This search looks for the strain along [111] under uniaxial stress that gives LiZnP (half-Heusler) a volume per atom of 15.193 Å³, within 0.010 Å³. Each run is a calculation with PBEsol in GPAW. Runs were possible at a fixed set of values, namely -2.25, -1.5, -0.75 and 0 %.

A first run at 0 % returns 15.306 Å³.

The value stands too high at this point. Because stretching a crystal usually gives it more volume, the right move is clear. The search goes to −0.75 %. There it finds 15.231 Å³.

Right direction, not far enough. The search continues at −1.5 %, which yields 15.158 Å³.

The target of 15.193 Å³ sits between two neighbouring settings, −1.5 % and −0.75 %. Both results stay outside the tolerance. So the search ends without a hit. The closest result belongs to −1.5 %: 15.158 Å³. A straight line between the two points meets the target at about −1.14 %.

The table below lists every run described above, in the order in which it was made.

```
strain (%),volume per atom (Å³)
0,15.306
-0.75,15.231
-1.5,15.158
```